We search among 11 crystals that contain germanium for one with a longitudinal speed of sound of 4.3 km/s. A difference of 0.2 km/s is allowed. Each candidate is calculated in turn with PBEsol in VASP 6.6.1.

The mean atomic mass is already known for every candidate. The table lists it.

```
candidate            mean atomic mass (u)
ZrSi2GeO8 (C2/m)                    29.00
PtGe (Pnma)                        133.86
Hf4Si3GeS4 (I-42m)                  83.26
Cd2GeSnO6 (R3)                      51.22
Ge3PbO8 (Immm)                      46.09
CdGeO3 (R-3)                        46.61
Si2GeSnO8 (Cmm2)                    31.29
MgGeN2 (P3m1)                       31.24
Ge4Te3Se (Pm-3m)                    94.04
Ge3Se2S (P-3m1)                     67.98
Ti4Pt4Si3Ge (P-43m)                 94.06
```

We choose the next candidate with a rule from earlier results. For crystals that contain germanium, the longitudinal speed of sound is mostly lower when the mean atomic mass is higher.

We begin with Cd2GeSnO6 and obtain 6.1 km/s.

This lies above the target. So we move to a higher mean atomic mass. Ge4Te3Se has 94.04 u and gives 4.3 km/s.

So this is the crystal we were looking for.